We looked for a crystal among 12 films that contain barium whose surface energy is 0.228 J/m², with a tolerance of 0.030 J/m². Each candidate was calculated in turn with SevenNet-l3i5 in SevenNet 0.13.0. Earlier calculations give us the mean nearest-neighbour distance of each candidate, listed in the following table.

```
candidate        crystal structure   film  mean nearest-neighbour distance (Å)
BaTa2O6(100)                  Pbam  9.1 Å                                 2.01
BaNi2AsP(100)                 I4mm  5.9 Å                                 2.43
BaSrNF(11-20)                  R3m  3.8 Å                                 2.43
BaCeO2F2(11-20)                R3m  4.1 Å                                 2.26
BaCa5(100)                    C2/m  9.8 Å                                 3.90
BaSrTiO4(100)                 I4mm  5.9 Å                                 2.15
BaSe(001)                rock salt  6.6 Å                                 3.21
Ba2SnPbO6(100)                I4/m  5.9 Å                                 2.17
BaAu5(10-10)                P6/mmm  8.0 Å                                 2.84
Ba2YTaO6(110)                Fm-3m  8.9 Å                                 2.16
BaCa2F6(10-10)               P-3m1  7.0 Å                                 2.28
BaAg2SnS4(001)                I222  8.3 Å                                 2.53
```

Our choice was guided by earlier results for films that contain barium, where those with a larger mean nearest-neighbour distance mostly have a lower surface energy.

The first candidate is BaTa2O6(100), and its surface energy comes out as 0.738 J/m².

This is too high, so next we tried a crystal with a larger mean nearest-neighbour distance: BaAu5(10-10), whose mean nearest-neighbour distance is 2.84 Å. It gives 0.571 J/m².

Since this is too high, the next candidate should have a larger mean nearest-neighbour distance. We chose BaSe(001) (3.21 Å) and got 0.243 J/m².

That is close enough, so this is the one.